Crystals of space group I-42m: selection of a candidate by band gap

The task is to identify which of 8 crystals of space group I-42m has a band gap of 1.07 eV, within 0.06 eV. The band gap is calculated with PBEsol in GPAW, one candidate at a time. The calculations were performed on structures that had been relaxed with r2SCAN beforehand.

As a basis for the selection, the table lists the previously known mean atomic mass of each candidate.

```
candidate,mean atomic mass (u)
Cu2HgSiTe4,108
BeCdPb2As4,104
Cu2AgSbS4,61
ZrHf2GeO8,54
MgCd3S4,61
In2CdSnAs4,95
BeAl2SiAs4,49
ZnIn2Se4,87
```

Among crystals of space group I-42m, a higher mean atomic mass has in earlier results mostly gone with a smaller band gap, and the selection is guided accordingly.

The search begins with In2CdSnAs4, which gives 0.00 eV. The value is below the target. A lower mean atomic mass is therefore sought, and ZnIn2Se4 (87 u) is calculated next, giving 0.83 eV. As the result falls short of the target, the next candidate should have a lower mean atomic mass. Cu2AgSbS4, at 61 u, is chosen and yields 0.00 eV. The result for Cu2AgSbS4 moved away from the target, contrary to the rule of thumb. The mean atomic mass is evidently not the only factor, and the search continues. Since the result is too low, the search moves to a lower mean atomic mass. The candidate BeAl2SiAs4, whose mean atomic mass is 49 u, gives 1.10 eV. This crystal therefore meets the target of 1.07 eV, and the search concludes after four runs.